In this example, runs with PET-OMat-S in UPET are made at different settings of biaxial strain in the (111) plane until the mean nearest-neighbour distance of SiC (zinc blende) lies within 0.0020 Å of 1.8817 Å. For this question, the available settings are -2, -1, 0, +1 and +2 % only.

At 0 %, the starting point, the result is 1.8950 Å. The current value is too high, and stretching a crystal usually moves its atoms apart. Accordingly, −2 % is chosen next. It gives 1.8669 Å.

The last two results, joined by a straight line, meet the target at about −0.9 %. At −1 %, the available setting closest to this, the result is 1.8808 Å. This meets the target of 1.8817 Å within the tolerance. The search is complete.

For reference, the runs described so far are listed below in chronological order.

```
strain (%)  mean nearest-neighbour distance (Å)
0                                        1.8950
−2                                       1.8669
−1                                       1.8808
```